The aim is to find, among 10 point defects in crystals that contain tin, one with a defect formation energy of 1.05 eV, within 0.10 eV. Candidates are calculated one after another with PET-MAD-S 1.6 in UPET.

The table below gives the maximum shift of a host atom of every candidate, taken from earlier calculations.

| candidate | crystal structure | defect | max. shift of a host atom (Å) |
|---|---|---|---|
| Ge7Sn | R3m | Sn-on-Ge antisite (site 6 of 7), cell of 32 atoms | 0.130 |
| Sn2SeS3 | Ima2 | Sn vacancy (next to 4 S and 2 Se), cell of 23 atoms | 1.080 |
| MgSnAs2 | R3m | Mg vacancy, cell of 27 atoms | 0.446 |
| Si2GeSnC2 | Cm | Sn-on-Ge antisite, cell of 36 atoms | 0.145 |
| Si2Ge9Sn | P3m1 | Sn-on-Ge antisite (site 5 of 9), cell of 36 atoms | 0.135 |
| GeSn | zinc blende | Sn-on-Ge antisite, cell of 32 atoms | 0.125 |
| Hf10CuSn7 | P-31m | Hf vacancy (14-fold site), cell of 35 atoms | 0.077 |
| Cu2ZnSnS4 | I-4 | Cu vacancy (site 1 of 2), cell of 31 atoms | 0.073 |
| InAg6Sn | P4/mmm | Ag vacancy (next to 8 Ag, 2 In and 2 Sn), cell of 31 atoms | 0.123 |
| Si7Sn5 | Cm | Si vacancy (site 5 of 7), cell of 23 atoms | 0.785 |

The search relies on a trend seen in earlier results for point defects in crystals that contain tin. Those with a larger maximum shift of a host atom mostly have a higher defect formation energy.

The Sn-on-Ge antisite in Si2Ge9Sn is calculated first. The result is 0.28 eV.

That is too low, so the next candidate has a larger maximum shift of a host atom: the Mg vacancy in MgSnAs2, with 0.446 Å. It gives 3.64 eV.

A straight line through the last two results reaches the target at a maximum shift of a host atom near 0.206 Å. Next is the Sn-on-Ge antisite in Si2GeSnC2, closest at 0.145 Å, which gives 1.35 eV.

No match was found. Judging by the results so far and the rule behind the search, the maximum shift of a host atom of the wanted crystal should lie between 0.135 Å and 0.145 Å. No candidate left to try has a maximum shift of a host atom in that interval. The closest was the Sn-on-Ge antisite in Si2GeSnC2, at 1.35 eV.